### Biaxial strain in its plane and the mean nearest-neighbour distance of SnSb2Te4 (single layer)

At which biaxial strain in its plane does the mean nearest-neighbour distance of SnSb2Te4 (single layer) reach 3.068 Å, within 0.001 Å? MACE-MPA-0 calculations in MACE are used to find out. Runs are available only at -1, 0, +1 and +2 %.

Run 1 at 0 %: 3.074 Å. The current value is too high, and stretching a crystal usually moves its atoms apart. This points to -1 % as the next setting. It gives 3.068 Å. The search is complete after two runs, since this value is within the tolerance.